The volume per atom should be 11.997 Å³, within 0.200 Å³. Candidates: 14 crystals that contain oxygen, calculated in turn with LDA+U in VASP 6.6.1. Known mean atomic mass of each candidate:

<table>
<tr><th>candidate</th><th>mean atomic mass (u)</th></tr>
<tr><td>BaPbO3 (cubic perovskite)</td><td>78.5</td></tr>
<tr><td>WSnO5 (I4mm)</td><td>54.6</td></tr>
<tr><td>BaMnO3 (P6_3/mmc)</td><td>48.1</td></tr>
<tr><td>LaAlCu2O4 (C2/m)</td><td>44.6</td></tr>
<tr><td>Sr2HfTiO6 (P4/mmm)</td><td>49.8</td></tr>
<tr><td>PbSO (P4/nmm)</td><td>85.1</td></tr>
<tr><td>Zr3TiO8 (C222)</td><td>37.5</td></tr>
<tr><td>YbZrWO6 (P4mm)</td><td>60.5</td></tr>
<tr><td>SiO2 (P4_2/mnm)</td><td>20.0</td></tr>
<tr><td>In2O3 (P-3m1)</td><td>55.5</td></tr>
<tr><td>SrCeAlO4 (I4mm)</td><td>45.5</td></tr>
<tr><td>MnO (R-3m)</td><td>35.5</td></tr>
<tr><td>MoO2 (P4_2/mnm)</td><td>42.6</td></tr>
<tr><td>SrTaSbO6 (F-43m)</td><td>54.0</td></tr>
</table>

For crystals that contain oxygen, earlier results link mean atomic mass and volume per atom: where the mean atomic mass is higher, the volume per atom is mostly larger as well. This sets the order of the search.

The search starts at BaPbO3, which gives a volume per atom of 15.658 Å³. The result is too high. Moving to a lower mean atomic mass, In2O3 at 55.5 u gives 11.975 Å³. This crystal meets the target within the tolerance. The search stops here.